This search looks for a crystal with a substitution energy of 0.42 eV, within 0.09 eV, among 9 iron-doped crystals. Each candidate is calculated separately with r2SCAN as implemented in VASP 6.6.1.

The distance to the site's neighbours of each candidate is known from earlier calculations and is listed below.

| candidate | crystal structure | defect | mean distance to neighbours (Å) |
|---|---|---|---|
| GaAs | zinc blende | Fe-doped, cell of 32 atoms | 2.43 |
| PtIrMo6 | Pm-3 | Fe-doped, cell of 32 atoms | 2.74 |
| LiO | P6_3/mmc | Fe-doped, cell of 72 atoms | 2.03 |
| MgMnO2 | C2/m | Fe-doped, cell of 32 atoms | 2.18 |
| Ba2SrTi3O9 | Amm2 | Fe-doped, cell of 30 atoms | 1.98 |
| Al4CoPtRu2 | P4/mmm | Fe-doped, cell of 32 atoms | 2.56 |
| AlGa4InP6 | P3m1 | Fe-doped, cell of 36 atoms | 2.34 |
| InP | zinc blende | Fe-doped, cell of 32 atoms | 2.37 |
| Ta2Ni | I4/mcm | Fe-doped, cell of 24 atoms | 2.57 |

The selection relies on a trend seen in earlier results for iron-doped crystals: a larger distance to the site's neighbours mostly accompanies a lower substitution energy.

The search begins with Fe-doped Ta2Ni, which gives 0.74 eV. Since the value exceeds the target, the search moves to a larger distance to the site's neighbours and takes Fe-doped PtIrMo6 (2.74 Å). Its result is 0.46 eV. The value is within the tolerance of the target, so this is the crystal that was looked for, and two runs were needed.